### How we set the volume per atom of MoS2 (P6_3/mmc) by changing the share of Mo replaced by Nb

We wanted to find the share of Mo replaced by Nb at which MoS2 (P6_3/mmc) had a volume per atom of 19.26 Å³, give or take 0.08 Å³. For that we ran rVV10 in VASP. Only the settings 0, 25, 50, 75 and 100 % are admissible for the calculations.

Our first try was at 100 %, which came out at 20.13 Å³. That first run, at the outermost setting, gave a value that was too high. Nothing lay past it, so we went the other way to 75 %, and the result was 19.70 Å³. Going by a straight line through the two latest results, the target sat at roughly 49 %. The closest setting on offer was 50 %, which came out at 19.26 Å³. So we had hit the target within the tolerance and stopped.